Searching crystals of three elements for a target Young's modulus

Here the question is which of 14 crystals of three elements gives a Young's modulus of 211.6 GPa. A deviation of 10.0 GPa is allowed. The Young's modulus is calculated candidate by candidate, using MACE-MPA-0 in MACE. The volume per atom of every candidate is known from earlier calculations. Here they are.

<table>
<tr><th>candidate</th><th>volume per atom (Å³)</th></tr>
<tr><td>La2PO2 (I4/mmm)</td><td>20.16</td></tr>
<tr><td>Ni2AuPb (Heusler)</td><td>15.75</td></tr>
<tr><td>Ta2VSi6 (C222)</td><td>13.97</td></tr>
<tr><td>HfRuN (P3m1)</td><td>13.27</td></tr>
<tr><td>Mg3Zn2O5 (R-3m)</td><td>9.86</td></tr>
<tr><td>FeCo2Ni4 (R-3m)</td><td>11.12</td></tr>
<tr><td>TiAlCo (I4mm)</td><td>13.88</td></tr>
<tr><td>HfGa4O8 (C2/m)</td><td>12.17</td></tr>
<tr><td>TaRuSe4 (P2_1/c)</td><td>19.76</td></tr>
<tr><td>Ge2CO6 (C2)</td><td>11.74</td></tr>
<tr><td>FeNiB (Amm2)</td><td>8.97</td></tr>
<tr><td>Mg4Ta2O9 (P3c1)</td><td>11.20</td></tr>
<tr><td>Li6CuCl8 (Fm-3m)</td><td>18.38</td></tr>
<tr><td>FeCo2Sn3 (Cmmm)</td><td>17.25</td></tr>
</table>

For crystals of three elements, earlier results link two properties. When the volume per atom is larger, the Young's modulus is mostly lower. The search follows this trend.

1. The first candidate is HfGa4O8. Its Young's modulus comes out at 163.0 GPa.
2. Too low. The next candidate needs a smaller volume per atom. That is Mg3Zn2O5, at 9.86 Å³. Its result is 208.4 GPa.

The value lies within the tolerance. The crystal we wanted has been found.